Calculations with r2SCAN, run in VASP 6.6.1, are used here to find the biaxial strain in the (001) plane that brings the mean nearest-neighbour distance of CoNi2RuSi8 (Cmmm) to 2.339 Å within 0.001 Å. Here the choice is restricted: a run can be set up at 0, +0.75, +1.5 and +2.25 %, but nowhere else.

The first run, at +1.5 %, gives 2.333 Å.

The result so far is too low, and physics points the way: stretching a crystal usually moves its atoms apart. Moving accordingly to +2.25 % gives 2.339 Å. Close enough: the search is complete.